This entry records a search over biaxial strain in the (0001) plane for SnS2 (CdI2 type). The target is a volume per atom of 22.800 Å³, within 0.030 Å³, and each run is an r2SCAN+rVV10 calculation in VASP. The available runs cover -0.75, 0, +0.75 and +1.5 % and nothing in between.

Starting at +0.75 %, I obtain 23.235 Å³. At this point the value was too high, and it is known that stretching a crystal usually gives it more volume. Following that, I tried 0 %, which gave 23.030 Å³.

From a straight line through the last two runs I expect the target near -0.84 %, so I go to -0.75 %, the closest available. The result is 22.821 Å³. This lies close enough to the target of 22.800 Å³, and I stopped after three runs.